The task is to find, among 15 crystals that contain phosphorus, a crystal whose formation energy is -1.87 eV/atom within 0.08 eV/atom. Each candidate is calculated in turn with PBE+U, using VASP. Earlier calculations have provided the volume per atom for every candidate. These are collected in the following table.

| candidate | structure | volume per atom (Å³) |
|---|---|---|
| RbCrPO4 | Pna2_1 | 16.3 |
| CdCoPO5 | C2 | 13.6 |
| Ba3NiP2O9 | P6_3/mmc | 12.3 |
| Gd4Mn2P5 | P-3m1 | 20.6 |
| EuHg2P4 | Fddd | 23.7 |
| Co2SnPO7 | Cm | 12.5 |
| LiVP2O7 | P2_1 | 12.4 |
| KEuCo4P4 | Cmmm | 16.9 |
| RbCr3P5O19 | Cm | 14.4 |
| Gd2Al2Pt6P | Amm2 | 17.9 |
| CrNi2P2O8 | P2_1/c | 11.6 |
| RbV3P5O19 | P1 | 14.5 |
| MnBPO5 | P3_121 | 10.2 |
| K2NiP2O7 | P2_12_12 | 15.3 |
| Gd3Ni7P4 | C2/m | 14.4 |

For crystals that contain phosphorus, earlier results indicate that the formation energy is mostly higher where the volume per atom is larger. We let this steer the search.

Starting with CrNi2P2O8, the calculation gives -2.25 eV/atom.

The result is below the target. The next candidate should have a larger volume per atom, and CdCoPO5, at 13.6 Å³, gives -1.91 eV/atom.

This crystal is therefore the one we wanted, found after two runs.